The effective hole mass should be 0.29 mₑ, within 0.03 mₑ. Candidates: 11 crystals that contain aluminium, calculated in turn with rev-vdW-DF2 in VASP.

From earlier calculations, the minimum direct gap of each candidate is known:

\begin{tabular}{lrr}
\hline
candidate & structure & minimum direct gap (eV) \\
\hline
AlBN2 & Aem2 & 3.299 \\
AlSiTe & R-3m & 1.174 \\
TaAlPb2O6 & P4/mmm & 1.499 \\
Al4B4PN7 & Pmm2 & 1.637 \\
AlGa2N3 & Cmcm & 1.800 \\
Al3PSeS2 & Cm & 1.620 \\
AlGa2BN4 & P-6m2 & 1.513 \\
Al8Te2Se3S3 & Cm & 1.214 \\
Al2SeS & Cm & 2.312 \\
Al2TeSe & P6\_3mc & 1.207 \\
AlIn2Se3 & P1 & 0.694 \\
\hline
\end{tabular}

Among crystals that contain aluminium, a larger minimum direct gap has mostly gone with a larger effective hole mass in earlier results. The search uses this to pick candidates.

AlIn2Se3 is calculated first and gives 0.20 mₑ. Too low. AlSiTe, whose minimum direct gap is 1.174 eV, is larger in minimum direct gap and gives 0.30 mₑ. This crystal meets the target within the tolerance. The search stops here.